Finding a crystal of a chosen elastic constant C12 among crystals with the half-Heusler structure that contain bismuth

Which of 11 crystals with the half-Heusler structure that contain bismuth has an elastic constant C12 of 92 GPa, within 2 GPa? Candidates are calculated one after another with PET-OMat-S, run in UPET. Values of mean nearest-neighbour distance from earlier calculations are given for each candidate in the table below.

```
candidate  mean nearest-neighbour distance (Å)
LiSnBi                                   3.161
LiCuBi                                   2.753
YPdBi                                    2.916
MgMnBi                                   2.858
YNiBi                                    2.809
LaPtBi                                   3.018
NbFeBi                                   2.638
VFeBi                                    2.571
YPtBi                                    2.921
LaNiBi                                   2.916
HfCoBi                                   2.683
```

Among crystals with the half-Heusler structure that contain bismuth, a larger mean nearest-neighbour distance has mostly gone with a lower elastic constant C12 in earlier results. The choice is guided by this.

1. For YPdBi, taken first, the elastic constant C12 is 50 GPa.
2. Below target, so the next candidate has a smaller mean nearest-neighbour distance: VFeBi at 2.571 Å, giving 97 GPa.
3. A linear estimate from the last two results places the target near a mean nearest-neighbour distance of 2.608 Å. The closest remaining candidate, NbFeBi at 2.638 Å, gives 92 GPa.

This crystal is the one sought, and the search ends.